Using PBE in VASP, I searched for the biaxial strain in the (001) plane at which the calculated band gap of LiCr2InF8 (I422) equals 0.369 eV to within 0.006 eV. Calculations can be carried out only at the following settings: -2.4, -1.2, 0, +1.2 and +2.4 %.

My first run used 0 % and gave a value of 0.415 eV. With the result above the target and no direction yet known, I tried -2.4 % next, which gave 0.493 eV.

The last two runs, joined by a straight line, point to about +1.4 %. At +1.2 %, the closest available setting, I obtained 0.390 eV. A linear estimate from the last two runs places the target near +1.9 %. I therefore ran at +2.4 %, the closest setting available, and obtained 0.368 eV. This meets the target: at +2.4 % the value is 0.368 eV, reached after four runs.